Dependence of the minimum direct gap of MgHgS2 (Cm) on thickness of a film with (010) faces

We searched for the thickness of a film with (010) faces at which the minimum direct gap of MgHgS2 (Cm) equals 2.64 eV to within 0.03 eV. All runs used HSE06 as implemented in the unnamed code. No setting other than 4.1, 6.2, 8.2 and 10.3 Å is accessible to the calculations.

The initial run at 6.2 Å resulted in 2.83 eV. The value was too high, but one run cannot show the direction. We therefore ran a second calculation at 8.2 Å and obtained 2.76 eV. The last run approached the target but did not reach it. The next run, further along at 10.3 Å, yielded 2.64 eV. This lies within the tolerance of the target value. No further runs are needed.